The aim is to find, among 13 crystals of space group Immm, one whose volume per atom equals 17.7 Å³ within 0.6 Å³. Candidates are calculated one at a time with PBE, using VASP. The mean atomic mass of each candidate is already known and is listed below.

```
candidate,mean atomic mass (u)
Zr3Ti4N7,40.23
Mg2CuO3,26.69
Co2PtGe6,83.19
La3SeS2,93.30
TaNbV2O8,41.98
Tb6InCo2,131.81
NdGa6Fe6,69.05
Sr3Fe4Ni2Ge6,69.29
Tb8Fe5B12,67.22
TaNb2N3,68.13
SnBi2SeS2,113.29
ZnPb2Se3,119.45
ErIn6Fe6,91.63
```

Among crystals of space group Immm, a higher mean atomic mass mostly goes with a larger volume per atom, according to earlier results. The search uses this trend. We start with Tb6InCo2, which gives 25.4 Å³. Since the result exceeds the target, the next candidate has a lower mean atomic mass. This is La3SeS2 (93.30 u), which gives 26.4 Å³. Against the rule of thumb, La3SeS2 leads away from the target, indicating that the mean atomic mass alone does not decide the result. We continue the search. Being above the target, the result calls for a lower mean atomic mass. The next candidate, TaNbV2O8 at 41.98 u, gives 11.2 Å³. A straight line through the two most recent results meets the target at a mean atomic mass near 63.93 u. The nearest remaining candidate, Tb8Fe5B12 with 67.22 u, gives 13.8 Å³. To raise the result, we select Co2PtGe6, with a higher mean atomic mass of 83.19 u. Its value is 16.4 Å³. Linear estimation from the last two results points to a mean atomic mass of about 91.18 u. We take ErIn6Fe6, whose mean atomic mass of 91.63 u is the closest available, and obtain 17.4 Å³. The search is thus complete after six runs, with this crystal as the result.